**A target minimum direct gap among crystals of space group C222**

We are looking for a crystal among 10 crystals of space group C222 whose minimum direct gap is 2.267 eV to within 0.100 eV. The minimum direct gap is calculated for one candidate after another, using SCAN in VASP 6.6.1. Keep in mind that a different method, PBEsol, was used to relax the crystal structures before these calculations were done. We do not need to calculate the mean atomic mass, because it is already known for all candidates, and the table lists it.

```
candidate  mean atomic mass (u)
Si2CO6                    18.24
Si2SnO6                   30.10
Sn2CO6                    38.38
HfSi2O6                   36.74
HfTi3O8                   37.51
TiSi2O6                   22.23
ZrSi2O6                   27.04
Ge2SnO6                   40.00
WMo2Si6                   60.47
ZrHfSi2O8                 37.82
```

A useful guide here comes from earlier results for crystals of space group C222. In these, a higher mean atomic mass is mostly found together with a smaller minimum direct gap, and we chose candidates accordingly.

The first candidate is Si2CO6, and its minimum direct gap comes out as 6.546 eV.

Since we are above the target, we look for a higher mean atomic mass. For Sn2CO6 it is 38.38 u, and the result is 2.251 eV.

So this is the crystal that was sought, and the search ends at this point.